## Locating a desired band gap among crystals that contain bismuth

The aim was to identify which of 13 crystals that contain bismuth had a band gap of 2.6 eV within 0.1 eV. Candidates were calculated one after the other with PBE0@PBE in GPAW 26.7.0. The calculations were carried out on structures relaxed with PBE.

The mean atomic mass, already known for every candidate, is listed in the following table.

| candidate | mean atomic mass (u) |
|---|---|
| GaIn2BiSe6 (R3) | 98.22 |
| LaAl2BiO6 (P-3m1) | 49.78 |
| GaBiO4 (P3_121) | 57.12 |
| LiPd2BiO4 (P4/nmm) | 61.59 |
| AlBi3O6 (R3) | 74.99 |
| RbBiO2 (R-3m) | 81.61 |
| InGe4BiSb2Te10 (Pm) | 118.55 |
| Ba2ZnBiSb (Ima2) | 134.16 |
| GaBiO3 (R3c) | 65.34 |
| Al3BiO6 (R3) | 38.59 |
| NaBiSeS (Pmn2_1) | 85.75 |
| CaBi2O4 (Imma) | 74.58 |
| Ga2InBiO6 (R3) | 55.92 |

For crystals that contain bismuth, earlier results indicated that the band gap was mostly smaller when the mean atomic mass was higher. The choice of candidates followed this trend.

1. For AlBi3O6, calculated first, the band gap came out as 4.2 eV.
2. To lower the result, we selected InGe4BiSb2Te10, whose mean atomic mass of 118.55 u was higher, and obtained 1.1 eV.
3. Drawing a straight line through the last two results gave an estimated mean atomic mass of about 97.47 u. The closest remaining candidate was GaIn2BiSe6, with 98.22 u, which gave 1.7 eV.
4. As the result was too low, RbBiO2 followed, with a lower mean atomic mass of 81.61 u. It gave 2.4 eV.

The interval from 74.99 u to 81.61 u in mean atomic mass was indicated by the results and the search rule as the location of the wanted crystal. No untried candidate lay within it, so the search was closed. The closest computed value was that of RbBiO2, 2.4 eV.